## Finding the strain along [110] under uniaxial stress that gives Sr3SnO (Pm-3m) the wanted maximum zone-centre phonon frequency without LO shift

Problem: at which strain along [110] under uniaxial stress does the maximum zone-centre phonon frequency without LO shift of Sr3SnO (Pm-3m) reach 251.4 cm⁻¹, to within 1.0 cm⁻¹? We answer this with PBE calculations in VASP 6.6.1. Keep in mind that calculations are available only at -3, -2, -1 and 0 %, so the answer has to be one of these settings.

Starting at 0 %, we find 235.9 cm⁻¹.

A value that is too low at an extreme setting leaves only one direction open. Accordingly, -1 % was examined next, and it gave 244.2 cm⁻¹.

From the last two runs, a linear estimate gives roughly -1.9 %. The closest available choice is -2 %, where we find 252.1 cm⁻¹.

That is close enough to the target of 251.4 cm⁻¹, and the search ends after three runs.